At what biaxial strain in the (110) plane does the mean nearest-neighbour distance of Ti4CoNiCu2 (P4mm) reach 2.5685 Å, within 0.0009 Å? To be settled by EAM calculations in LAMMPS. The available settings are 0, +1.2, +2.4 and +3.6 %. No runs are possible between or beyond them.

At 0 % the result is 2.5819 Å. An end setting was used first and its value is too high. Only one side is left to search, and +1.2 % comes next, with 2.5753 Å.

Drawing a straight line through the last two points puts the target near +2.4 %. The closest setting on offer is +2.4 %. Result: 2.5686 Å. Inside the tolerance, so search finished. Total: three runs.